The question here is at which share of Au replaced by Cu the lattice parameter a of ScAu (CsCl type) reaches 3.2406 Å, within 0.0080 Å. We answer it with PET-MAD-S 1.6 calculations in UPET 0.3.1. The available settings for this search are 0, 25, 50, 75 and 100 %, so the answer has to be taken from these alone.

At 25 %, the starting point, the result is 3.3606 Å.

That result is too high. To see which direction lowers it, a second run is made at 50 %, giving 3.3266 Å.

That moved in the right direction, though not far enough. Continuing to 75 % gives 3.2879 Å.

The change was in the right direction but too small, so we go on to 100 % and obtain 3.2430 Å.

The result is close enough to the target of 3.2406 Å, and the search stops after four runs.